The question for AlInO3 (R32) is at which biaxial strain in the (0001) plane its mean nearest-neighbour distance reaches 1.9767 Å, within 0.0007 Å. We answer it with PBEsol calculations in GPAW. Runs exist for -0.5, 0, +0.5 and +1 % and for no other settings, so the question has to be answered on this grid.

The search begins at +0.5 %, where the value is 1.9808 Å.

As stretching a crystal usually moves its atoms apart, and the present value is too high, the search moves towards 0 %. With this setting we obtain 1.9765 Å. This agrees with the target within the tolerance, which concludes the search.